## Finding the strain along [100] under uniaxial stress that gives BN (Fmm2) the wanted band gap

For BN (Fmm2), the band gap is to be brought to 3.321 eV, within 0.010 eV, by varying the strain along [100] under uniaxial stress. Calculations with rVV10 in Quantum ESPRESSO 7.5 supply the values. The accessible settings are limited to -2.4, -1.2, 0, +1.2 and +2.4 %.

At 0 %, the starting point, the result is 3.380 eV. Since the value is too high and one run cannot indicate the direction, +2.4 % is tried next and gives 3.422 eV. A linear estimate from the last two results puts the target near -3.4 %. The closest setting available, -2.4 %, gives 3.295 eV. A straight line through the last two runs reaches the target at about -1.4 %. The nearest available setting is -1.2 %, which gives 3.344 eV. No available setting reaches the target of 3.321 eV within the tolerance. It lies between the results for the neighbouring settings -2.4 % and -1.2 %. The closer of these is -1.2 %, which gives 3.344 eV. By linear interpolation, the target would be reached at about -1.8 %.

Below, the same runs appear in tabular form, earliest first.

| strain (%) | band gap (eV) |
|---|---|
| 0 | 3.380 |
| 2.4 | 3.422 |
| -2.4 | 3.295 |
| -1.2 | 3.344 |